## Search over thickness of a film with (100) faces for a set electron affinity in Ag3AsS4 (Pmn2_1)

Calculations with HSE06, run in the unnamed code, are used to find the thickness of a film with (100) faces at which Ag3AsS4 (Pmn2_1) has an electron affinity of 4.068 eV to within 0.040 eV. No settings other than 3.9, 7.7, 11.6 and 15.5 Å are available for calculation.

First run: 3.429 eV at 3.9 Å.

Because the opening run sat at an extreme of the range and fell short, the search can move in one direction only. 11.6 Å is next and yields 4.087 eV. The result is close enough to the target, and no further runs are needed.